### BN (P6_3/mmc): finding the strain along [1-100] under uniaxial stress that gives the wanted band gap

This report tracks a search: we vary the strain along [1-100] under uniaxial stress for BN (P6_3/mmc) until its band gap reaches 3.421 eV within 0.004 eV, calculating with LDA in VASP. A relaxation with rVV10 provides the crystal structures for these calculations. At present the workflow accepts just the settings -1.5, -0.75, 0, +0.75 and +1.5 %.

We start at 0 % and get 3.412 eV. Too low so far. To learn which way to go, we add a run at +0.75 %, which gives 3.385 eV. The last step goes the wrong way, so we turn to -1.5 %, on the other side. It gives 3.450 eV. A straight line through the last two runs reaches the target at about -0.50 %. The nearest available setting is -0.75 %, and it gives 3.432 eV. The target of 3.421 eV lies between the results for -0.75 % and 0 %, two neighbouring settings, but neither result falls within the tolerance. The closest is 0 %, with 3.412 eV. A straight line between the two results reaches the target at about -0.34 %.